### Biaxial strain in the (0001) plane and the mean nearest-neighbour distance of ScNbC2 (R-3m)

For ScNbC2 (R-3m), the aim is a mean nearest-neighbour distance of 2.2496 Å within 0.0008 Å, reached by varying the biaxial strain in the (0001) plane. The runs use PBE in the unnamed plane-wave code. Runs can be carried out at -0.5, 0, +0.5 and +1 %, and at no other setting.

A first calculation at 0 % yields 2.2548 Å. The value obtained so far is too high. Since stretching a crystal usually moves its atoms apart, the next run uses -0.5 %, which gives 2.2497 Å. The result therefore matches the target of 2.2496 Å within the tolerance, and no further runs are needed.